Which of the 12 crystals of space group P3m1 that contain phosphorus reaches a volume per atom of 20.767 Å³, within 0.300 Å³? The candidates are calculated in turn with PBEsol, using VASP.

The candidates and their known mean atomic mass are as follows.

| candidate | mean atomic mass (u) |
|---|---|
| MgSiP2 | 28.58 |
| Al5InPN5 | 29.23 |
| Al4Tl4SbAs3P4 | 87.24 |
| Ga3SbPN | 62.65 |
| Al5BP6 | 27.63 |
| AlGa7P8 | 47.68 |
| Al4In2As5P | 61.93 |
| InB5Sb4P2 | 59.82 |
| MgCd2AsP | 71.00 |
| AlIn3Sb3P | 95.96 |
| Al2In2Sb2PN | 71.51 |
| CaMg2BiP | 65.73 |

Since earlier results for crystals of space group P3m1 that contain phosphorus show that a higher mean atomic mass mostly comes with a larger volume per atom, the candidates are chosen with this in mind.

For Al5BP6, taken first, the result is 19.013 Å³.

Since the value lies below the target, Al5InPN5 follows, with its higher mean atomic mass of 29.23 u. It yields 12.548 Å³.

For Al5InPN5, the value moved away from the target, contrary to the rule of thumb. Evidently the mean atomic mass does not decide the outcome alone, and the search goes on. Since the value lies below the target, MgCd2AsP follows, with its higher mean atomic mass of 71.00 u. It yields 20.939 Å³.

This agrees with the target of 20.767 Å³ within the tolerance, which identifies the crystal sought after three runs.